## Adjustment of pressure for a prescribed mean nearest-neighbour distance of WGeO4 (P4/mmm)

The pressure at which the mean nearest-neighbour distance of WGeO4 (P4/mmm) comes to 2.087 Å, within 0.001 Å, is sought. Calculations were performed with r2SCAN in VASP 6.6.1. No settings other than 0, 3, 6 and 12 GPa were considered in the calculations.

The first run, at 0 GPa, gives 2.100 Å. The next run used 6 GPa, which gave 2.087 Å. This setting was chosen on the side indicated by physics, since pressure usually brings the atoms closer together and the preceding value was too high. This value lies within the tolerance, so the search was concluded after two runs.